The question here is which biaxial strain in the (0001) plane sets the maximum zone-centre phonon frequency without LO shift of Ge (P6_3/mmc) to 251.3 cm⁻¹, within 1.0 cm⁻¹, and we answer it with GFN1-xTB calculations in tblite 0.8.0. The available settings are -4.5, -3, -1.5 and 0 %, and no others.

A first calculation at -4.5 % gives 257.8 cm⁻¹. A first result above the target at the outermost setting leaves only one direction open. The search therefore turns to -1.5 % and finds 242.0 cm⁻¹. From a linear estimate through the last two runs, the target lies at about -3.3 %. The closest setting we can use is -3 %, which gives 251.3 cm⁻¹. The value falls within the tolerance, and the search concludes here.